This search looks for the strain along [111] under uniaxial stress at which the shear modulus of SiC (zinc blende) comes to 184.7 GPa, within 0.4 GPa, using PBEsol in Quantum ESPRESSO. Our setup supports runs at 0, +1.5, +3 and +4.5 % only.

A first run at 0 % returns 187.2 GPa. An extreme setting gives the first value, and that value is too high. The search therefore continues on the one remaining side with +3 %, which returns 181.8 GPa. A linear estimate from the last two runs puts the target near +1.4 %. We run at +1.5 %, the closest available setting, and obtain 184.7 GPa. That is within the tolerance, which ends the search after three runs.